### Screening films that contain fluorine for a target ionisation energy

Which of 11 films that contain fluorine reaches an ionisation energy of 7.79 eV, within 0.20 eV? Candidates are calculated one after another with PBEsol in Quantum ESPRESSO 7.5. All structures had been relaxed with PBE before these calculations. For each candidate, the band gap is available from earlier calculations. The values are as follows.

```
candidate        crystal structure                    film  band gap (eV)
Sr4N2ClF(11-20)                  –  8 Å, Cl at the surface           0.77
RbAlF4(100)                 P4/mbm                  10.4 Å           5.95
SrF2(111)                 fluorite                  13.5 Å           6.30
BaSrF4(11-20)                 R-3m                   8.6 Å           5.55
KF(001)                  rock salt                  13.6 Å           5.28
MgF2(001)                   rutile                  10.8 Å           6.04
Sr2NF(11-20)                     –   8 Å, F at the surface           0.60
LiAgF2(110)                  I-42d                   9.2 Å           1.78
Sr4HN2F(11-20)                   –   8 Å, H at the surface           0.98
HfNF(100)                   Pmn2_1                   8.3 Å           1.94
Sr4BrN2F(11-20)                  –  8 Å, Br at the surface           0.79
```

Among films that contain fluorine, a larger band gap has mostly gone with a higher ionisation energy in earlier results. The search uses this to choose candidates. The search starts with Sr4BrN2F(11-20): ionisation energy is 2.85 eV. SrF2(111) follows, chosen for its larger band gap of 6.30 eV. Result: 7.70 eV. The result lies within the tolerance, so the search stops at this crystal.